Which of 12 crystals that contain niobium has an elastic constant C44 of 115.50 GPa, within 7.00 GPa? Candidates were calculated one after another with PET-OMAD-S in UPET. Values of the formation energy from earlier calculations are available for all candidates and are collected in the table below.

```
candidate,formation energy (eV/atom)
TiNb3Si2C6 (P3m1),0.010
Nb2CuRu (P4/mmm),-0.003
Ti2NbAl5 (P4/mmm),-0.361
NbIr (P4/mmm),-0.517
Nb4SeS3 (P-6m2),-0.989
NbMo2CN2 (P-6m2),-0.743
NbV3C4 (Pm-3m),-0.490
NbAl2W5 (P-4m2),-0.063
Nb3V3GaGe (R3),-0.243
ZrNbWC3 (P3m1),-0.525
TaNbP2 (P4/mmm),-0.589
NbCu3Te4 (P-43m),-0.223
```

In earlier results for crystals that contain niobium, those with a higher formation energy were mostly found to have a lower elastic constant C44, and the candidates were selected accordingly.

The first candidate, Nb2CuRu, gives an elastic constant C44 of 74.53 GPa.

Next, NbCu3Te4 was chosen for its lower formation energy of -0.223 eV/atom, since the previous value was too low. It yields 17.05 GPa.

Moving away from the target, the result of NbCu3Te4 shows that the formation energy is not the only relevant factor. We continued with further candidates. Next, NbMo2CN2 was chosen for its lower formation energy of -0.743 eV/atom, since the previous value was too low. It yields 195.99 GPa.

From the last two results, a straight line meets the target at a formation energy of roughly -0.509 eV/atom. Among those left, NbIr is nearest with -0.517 eV/atom, and its result is 119.61 GPa.

The search among crystals stopped here, with the sought crystal identified after four runs.